A target volume per atom among crystals of space group P-6m2 that contain oxygen

Among 12 crystals of space group P-6m2 that contain oxygen, a crystal with a volume per atom of 12.8 Å³ within 0.3 Å³ is sought. The volume per atom is calculated for one candidate at a time, with LDA in VASP 6.6.1.

Values of mean atomic mass, already known, are tabulated for the candidates below.

```
candidate  mean atomic mass (u)
LaYO3                        55
KCdCO3F                      33
Al2CdSnO6                    38
Ga2CdSnO6                    47
In2CdSnO6                    56
In2CO                        64
In4SeSO4                     63
BaSrO2                       64
MgCuO2                       30
In2CdGeO6                    51
TiIn2FeO6                    43
Lu2ScGaO6                    56
```

A trend is known from earlier results for crystals of space group P-6m2 that contain oxygen: a higher mean atomic mass mostly goes with a larger volume per atom. It is applied here to guide the choice. For BaSrO2, the first candidate, a volume per atom of 17.6 Å³ is obtained. A lower mean atomic mass is sought because the last value is too high. The candidate TiIn2FeO6 (43 u) is taken and gives 11.2 Å³. A straight-line estimate through the last two results gives a mean atomic mass of about 48 u. The nearest remaining candidate, Ga2CdSnO6 at 47 u, yields 12.3 Å³. From a straight line through the two most recent points, a mean atomic mass of about 49 u is expected to meet the target. Among those left, In2CdGeO6 (51 u) is nearest, and its result is 12.7 Å³. This is the crystal that was looked for. The search is concluded after four runs.